### A search among films that contain gold for a given work function

The aim of this search is to find which of 11 films that contain gold has a work function of 4.65 eV, within 0.06 eV. The work function is calculated for one candidate at a time with PBEsol in VASP.

The candidates and their mean nearest-neighbour distances, as known from earlier calculations, are summarised below.

```
candidate       crystal structure                     film  mean nearest-neighbour distance (Å)
ZnGa2Au3(001)                   –   9 Å, Zn at the surface                                 2.57
Au3Sn8Bi4(001)                  –  10 Å, Bi at the surface                                 2.80
ThAu2Si2(100)              I4/mmm                    4.3 Å                                 2.59
AgAuPt2(010)                 C2/m                    7.0 Å                                 2.69
AgAu2(0001)             CdI2 type                   21.1 Å                                 2.86
AuSn4(110)                   Ccce                    5.7 Å                                 2.77
CuAu3(111)             Cu3Au type                    9.2 Å                                 2.75
K2Au3(100)                   Immm                    9.7 Å                                 2.93
LuAu(110)               CsCl type                   14.8 Å                                 2.94
CaCdAu2(110)              Heusler                    7.3 Å                                 2.90
Cu5Au2(100)                  C2/m                    8.7 Å                                 2.53
```

Earlier results for films that contain gold show that those with a larger mean nearest-neighbour distance mostly have a smaller work function, and this guides the choice of candidates.

The search started from K2Au3(100), for which the calculated work function is 2.99 eV. The last result is too low, so a crystal with a smaller mean nearest-neighbour distance was taken next: ZnGa2Au3(001), with a mean nearest-neighbour distance of 2.57 Å. It gave 4.27 eV. As the value is too low, the search moved to a smaller mean nearest-neighbour distance, taking Cu5Au2(100) (2.53 Å). The outcome was 4.84 eV. The search is complete, and it has not produced a match. Taking the results to date and the guiding rule into account, the mean nearest-neighbour distance of the wanted crystal should be between 2.53 Å and 2.57 Å. The untried candidates do not include any with a value in that interval. The closest result obtained was 4.84 eV, for Cu5Au2(100).